Suppose we need the density of KLaBrN (R3m) to be 4.51 g/cm³, within 0.01 g/cm³. Calculations with AM05 in SIESTA tell us which biaxial strain in the (11-20) plane achieves this. Calculations are available only at the following settings: -0.8, 0, +0.8 and +1.6 %.

Starting at +0.8 %, the result is 4.41 g/cm³. The value so far is too low. Since stretching a crystal usually lowers its density, the next setting to try is 0 %, which gives 4.46 g/cm³. The last two runs, joined by a straight line, suggest about −0.80 %. We therefore try −0.8 %, the nearest available setting, which gives 4.50 g/cm³. This is close enough to 4.51 g/cm³ to end the search, which took three runs in total.

For reference, all of the runs discussed so far are collected in the following table in the order in which they were made.

```
strain (%)  density (g/cm³)
0.8                    4.41
0                      4.46
−0.8                   4.50
```